At which strain along [0001] under uniaxial stress does the maximum zone-centre phonon frequency without LO shift of NbN (NiAs type) come to 652.34 cm⁻¹, within 1.00 cm⁻¹? This is answered with calculations in VASP, using PBEsol. The only settings that can be computed are 0, +0.8, +1.6 and +2.4 %.

The first setting tried is 0 %. The calculation gives 661.67 cm⁻¹.

With the starting setting at the edge of what is available and its result above the target, the search can only proceed in one direction. It moves to +0.8 %, where the calculation returns 652.58 cm⁻¹. The result falls inside the tolerance. The search is complete.